Among 9 crystals of space group C2/c, I looked for one with a band gap of 1.9 eV (within 0.1 eV), calculating candidates one by one with PBE in CP2K 2026.2. The geometries used here come from an earlier relaxation with PBEsol.

For guidance, the table gives the known mean atomic mass of every candidate.

```json
[
  {"candidate": "Pt4B3", "mean atomic mass (u)": 116.1},
  {"candidate": "Ni4B3", "mean atomic mass (u)": 38.2},
  {"candidate": "Pb2TeSe5", "mean atomic mass (u)": 117.1},
  {"candidate": "Pd4B3", "mean atomic mass (u)": 65.4},
  {"candidate": "RbLiF2", "mean atomic mass (u)": 32.6},
  {"candidate": "Na2Al3AgO6", "mean atomic mass (u)": 27.6},
  {"candidate": "LiSbO2", "mean atomic mass (u)": 40.2},
  {"candidate": "ZnAg2C4S4N4", "mean atomic mass (u)": 34.2},
  {"candidate": "TiTaWC3", "mean atomic mass (u)": 74.8}
]
```

Earlier results for crystals of space group C2/c show that those with a higher mean atomic mass mostly have a smaller band gap, and this is used to guide the choice of candidates.

The calculation for Pb2TeSe5, the first candidate, gives 0.2 eV.

Since the result is below the target, I chose a crystal with a lower mean atomic mass, namely TiTaWC3 (74.8 u), which gave 0.0 eV.

The result for TiTaWC3 moved away from the target, against the rule of thumb, so the mean atomic mass is evidently not all that counts. Since the result is below the target, I chose a crystal with a lower mean atomic mass, namely LiSbO2 (40.2 u), which gave 1.9 eV.

With this result, the crystal sought has been found, after three runs.